At which biaxial strain in the (0001) plane does SrSnB2O6 (R-3) have a minimum direct gap of 4.68 eV? Tolerance 0.02 eV. Runs use SCAN in VASP 6.6.1. Note on geometry. Relaxed earlier with PBE, a different method. The available settings are 0, +1, +2 and +3 %. Nothing in between can be run.

Started at +2 %. Result: 4.47 eV. Value too low so far. Direction unknown, so tried 0 %. Got 4.67 eV. This is within the tolerance of the target. The search ends.